# Search over biaxial strain in the (0001) plane for a target in-plane stress in Ga2PN (P3m1)

For Ga2PN (P3m1), the biaxial strain in the (0001) plane was sought at which the in-plane stress equalled -3.851 GPa to within 0.400 GPa. All runs used SevenNet-l3i5 in SevenNet. Runs were restricted to -3, -1.5, +1.5 and +3 %.

A first calculation at +3 % returned 5.013 GPa. The last result was too high. The next setting, -1.5 %, was chosen on the side indicated by the fact that more stretching needs more tensile stress. It gave -2.130 GPa. The last two runs, joined by a straight line, indicated about -2.6 %. At -3 %, the closest available, the result was -3.922 GPa. The tolerance was met, and the search ended here.

All runs from the steps above were collected in the table below, earliest first.

```
strain (%)  in-plane stress (GPa)
3                           5.013
-1.5                       -2.130
-3                         -3.922
```